Among 13 crystals that contain nitrogen, one with a mean nearest-neighbour distance of 1.7020 Å ± 0.0200 Å is sought. Each candidate is calculated in turn, using TPSS in VASP 6.6.1. Candidates and their known mean atomic mass:

| candidate | structure | mean atomic mass (u) |
|---|---|---|
| TiTaNbN3 | P3m1 | 61 |
| Al3PN2 | P3m1 | 23 |
| ZrCrN2 | P-6 | 43 |
| ZnGeN2 | P3m1 | 42 |
| InBN2 | P3m1 | 38 |
| In2SbN | P-4m2 | 91 |
| ZrHf2CN | R3m | 95 |
| YSc6N7 | C2/m | 33 |
| HfSnN2F2 | P-4m2 | 61 |
| ZnSiN2 | P3m1 | 30 |
| Hf3Si3N8 | R3 | 52 |
| ZnSnN2 | P3m1 | 53 |
| Si2GeN4 | R3m | 26 |

The choice relies on earlier results for crystals that contain nitrogen: where the mean atomic mass is higher, the mean nearest-neighbour distance is mostly larger.

The search begins with ZrHf2CN, which gives 2.2430 Å.

Above target. InBN2, whose mean atomic mass is lower at 38 u, gives 1.7115 Å.

This crystal satisfies the search for 1.7020 Å. Total: two runs.